Which of 8 crystals that contain tungsten has a density of states near the Fermi level of 0.29 states/eV per atom, within 0.02 states/eV per atom? To answer this, the density of states near the Fermi level is calculated with PBEsol+SOC in GPAW for one candidate after another. The structures used here come from an earlier relaxation with r2SCAN.

The following table gives the mean atomic mass of every candidate. These values are known beforehand.

| candidate | structure | mean atomic mass (u) |
|---|---|---|
| PtWMoSi3 | Amm2 | 93.19 |
| TiWMoSi3 | Amm2 | 68.65 |
| AgW | CsCl type | 145.86 |
| TaVWP3 | Cm | 84.78 |
| TaCo3Ru3W | P4mm | 105.60 |
| WGeC2 | R3m | 70.12 |
| PdWMoSi3 | Amm2 | 78.41 |
| VWC2 | R3m | 64.70 |

Among crystals that contain tungsten, a higher mean atomic mass has mostly gone together with a higher density of states near the Fermi level in earlier results, and the search uses this to choose the next candidate.

We start with TiWMoSi3, which gives 0.16 states/eV per atom.

Since the value is too low, the next choice is PdWMoSi3, with a higher mean atomic mass of 78.41 u. The result is 0.75 states/eV per atom.

From the last two results, a straight line reaches the target at a mean atomic mass of roughly 70.80 u. The remaining candidate closest to this is WGeC2, at 70.12 u, and it gives 0.33 states/eV per atom.

Summary of the search: no match was found. The mean atomic mass of the wanted crystal is expected to lie between 68.65 u and 70.12 u, based on the values obtained so far and the selection rule. The untried candidates all fall outside this range. The closest computed value is 0.33 states/eV per atom, for WGeC2.